Suppose we want a crystal with an elastic constant C12 of 39.6 GPa, give or take 3.0 GPa, among 10 crystals that contain silver. We calculate the elastic constant C12 of the candidates one by one with PET-OMAD-S, using UPET.

The table below lists the formation energy for each candidate, taken from earlier calculations.

| candidate | formation energy (eV/atom) |
|---|---|
| Ag4HgRh2Si (R3m) | -0.0033 |
| BaZrAg2Sb4 (P4mm) | -0.4764 |
| AlCu2Ag2 (I4mm) | -0.0541 |
| K2InAgCl6 (Fm-3m) | -1.3551 |
| LaAg2 (cubic Laves) | -0.2676 |
| ScAgSeS (R3m) | -1.1362 |
| ZnCuAgSiS4 (I-4) | -0.5327 |
| AlAg8 (I4/mmm) | -0.0373 |
| TaNbAg2 (P4/mmm) | 0.2759 |
| Li2InAg (F-43m) | -0.3079 |

Earlier results for crystals that contain silver show that those with a higher formation energy mostly have a higher elastic constant C12. We used this to guide our choice of candidates.

1. The first candidate is TaNbAg2, and its elastic constant C12 comes out as 114.8 GPa.
2. That lies above the target, so we move to ZnCuAgSiS4, which has a lower formation energy of -0.5327 eV/atom. The calculation gives 67.1 GPa.
3. A linear estimate from the last two results points to a formation energy of roughly -0.9989 eV/atom. Among the crystals not yet calculated, ScAgSeS is nearest at -1.1362 eV/atom, and we obtain 52.6 GPa.
4. We need to bring the value down, so the next crystal should have a lower formation energy. We pick K2InAgCl6 (-1.3551 eV/atom) and get 21.2 GPa.

In all, four runs were made. Read together with the rule behind the search, their results put the formation energy of the wanted crystal between -1.3551 eV/atom and -1.1362 eV/atom. No remaining candidate has a formation energy in that range, so the search ends without a result. The closest was ScAgSeS, at 52.6 GPa.